Problem: find a crystal among 13 crystals of three elements with a band gap of 3.091 eV, within 0.080 eV. Method: calculate the band gap with optB88-vdW in CP2K 2026.2, candidate by candidate. For each candidate the formation energy is already known from earlier calculations:

| candidate | structure | formation energy (eV/atom) |
|---|---|---|
| KZnBi | P4/nmm | -0.31 |
| TiSiGe | Fdd2 | -0.33 |
| WSeS | R3m | -0.78 |
| KInSe2 | P-4m2 | -0.81 |
| AlGa4As5 | R3m | -0.39 |
| KNbCl6 | P2_1 | -1.76 |
| SrGeCl4 | P4/nmm | -1.85 |
| Li2CuAs | P6_3/mmc | -0.53 |
| Ca2AsBr | P-6m2 | -1.56 |
| B2SbN | P-6m2 | 1.51 |
| MoSnS4 | Cm | -0.48 |
| WTeSe | P-6m2 | -0.25 |
| Y4As2S3 | P-6m2 | -1.83 |

Among crystals of three elements, a higher formation energy mostly goes with a smaller band gap, according to earlier results. We use this to choose the next candidate.

The search starts with KZnBi, which gives 0.000 eV. To bring the value up, we pick a crystal whose formation energy is lower: SrGeCl4, at -1.85 eV/atom. The result is 3.097 eV. No further crystals need to be checked, since this one is within the tolerance of the target.